This part of the report searches for the strain along [010] under uniaxial stress that gives CdSnO3 (Pnma) an effective hole mass of 1.97 mₑ, within 0.02 mₑ, based on calculations with PBE in VASP. Only the settings 0, +0.75, +1.5 and +2.25 % were available for the runs.

The first run, at +0.75 %, gives 2.08 mₑ. Because the value is too high and the direction is not yet known, the next run was made at +1.5 %, and it gives 2.23 mₑ. According to a straight line through the last two points, the target lies at about +0.20 %. The nearest setting that can be used is 0 %, which gives 1.98 mₑ. As this falls within the allowed deviation from 1.97 mₑ, the search stopped here, having taken three runs in total.

To give a complete picture, the runs are set out below in the same order in which they were made.

```
strain (%),hole mass (mₑ)
0.75,2.08
1.5,2.23
0,1.98
```